Biaxial strain in the (100) plane needed to reach a target band gap for MgScGaSnN4 (Pm)

For MgScGaSnN4 (Pm), runs with PW91 in SIESTA 5.4.2 search for the biaxial strain in the (100) plane that brings the band gap to 1.061 eV, within 0.010 eV. At settings other than 0, +1.2, +2.4 and +3.6 %, no runs can be done.

The search begins at 0 %, with a result of 1.119 eV. With the first run at a limit of the range and its value too high, the remaining choices all lie on one side. The run at +1.2 % yields 1.061 eV. This falls within the tolerance, so the search for 1.061 eV ends with two runs.